Runs in the unnamed plane-wave code with PBEsol are used to find the biaxial strain in the (0001) plane at which the volume per atom of NiAs (NiAs type) comes to 13.725 Å³, to within 0.030 Å³. No setting other than -2, -1, 0, +1 and +2 % can be run.

Starting at 0 %, the value comes out at 13.862 Å³. So far the result is too high. It is known that stretching a crystal usually gives it more volume. The search therefore moves to −1 %, which gives 13.720 Å³. The result is within the tolerance. The search is complete after two runs. Exactly 13.725 Å³ would lie at roughly −0.96 %, by interpolation between runs.